### Which biaxial strain in the (0001) plane gives W5MoN6 (P-6m2) the wanted mean nearest-neighbour distance

The mean nearest-neighbour distance of W5MoN6 (P-6m2) depends on the biaxial strain in the (0001) plane. Which biaxial strain in the (0001) plane gives 2.1793 Å, within 0.0005 Å? PBE calculations in CP2K are used to find out. Runs are available only at 0, +0.5, +1 and +1.5 %.

Starting at +0.5 % gives 2.1824 Å.
The value so far is too high. Since stretching a crystal usually moves its atoms apart, the next setting is 0 %. It gives 2.1794 Å.
This is within the tolerance. The search ends.